Using PBE in SIESTA, I calculate the ionisation energy of 11 sheets that contain lead one at a time until one gives 6.98 eV within 0.10 eV. Earlier calculations provide the band gap for each candidate, as follows.

| candidate | band gap (eV) |
|---|---|
| PbCl2 | 3.096 |
| PbO | 2.446 |
| PbS | 1.398 |
| PbBr2 | 2.846 |
| PbI2 | 2.653 |
| Pb4SO3 | 1.520 |
| PbF4 | 1.976 |
| Pb4S3O | 1.006 |
| SnPbI4 | 2.231 |
| PbBi2Te4 | 1.121 |
| SnPbBr4 | 2.324 |

I chose candidates with this in mind: among sheets that contain lead, earlier results show that the ionisation energy is mostly higher where the band gap is larger.

The first candidate is SnPbI4, with an ionisation energy of 6.13 eV. To bring the value up, I pick PbO, with a larger band gap (2.446 eV), and get 4.13 eV. Contrary to the rule of thumb, PbO took the value further from the target. The band gap clearly does not decide everything, and I go on. To bring the value up, I pick PbBr2, with a larger band gap (2.846 eV), and get 6.95 eV. This is the crystal I was looking for.